The task is to find one of 9 crystals of space group P6/mmm that contain gold whose lattice parameter a is 4.73 Å, within 0.04 Å. The lattice parameter a is obtained from calculations with PBEsol in GPAW 26.7.0, made for a single candidate at a time. The mean atomic mass is already known for every candidate and is listed in the table below.

| candidate | mean atomic mass (u) |
|---|---|
| In2Ni3Au | 100.4 |
| BaAu2 | 177.1 |
| LiAu2 | 133.6 |
| KAu5 | 170.7 |
| AuC6 | 38.4 |
| BaGaAu4 | 165.8 |
| NaAu5 | 168.0 |
| RbAu5 | 178.4 |
| SrAu5 | 178.7 |

In earlier results for crystals of space group P6/mmm that contain gold, the mean atomic mass and the lattice parameter a have mostly risen together, so that a higher mean atomic mass points to a larger lattice parameter a. This serves as a guide for the search.

For the first candidate, NaAu5, the lattice parameter a is found to be 5.56 Å. Since the result exceeds the target, we turn to a lower mean atomic mass and take In2Ni3Au, with 100.4 u, which gives 5.12 Å. On a linear estimate from the last two results, the target corresponds to a mean atomic mass of roughly 40.5 u. The closest remaining candidate is AuC6, at 38.4 u, which yields 4.26 Å. The search ends after three runs without a crystal that meets the requirement. Both the values obtained and the guiding rule indicate that a mean atomic mass between 38.4 u and 100.4 u would be needed, yet no untried candidate has a mean atomic mass in that range. Of the crystals examined, In2Ni3Au came nearest, with 5.12 Å.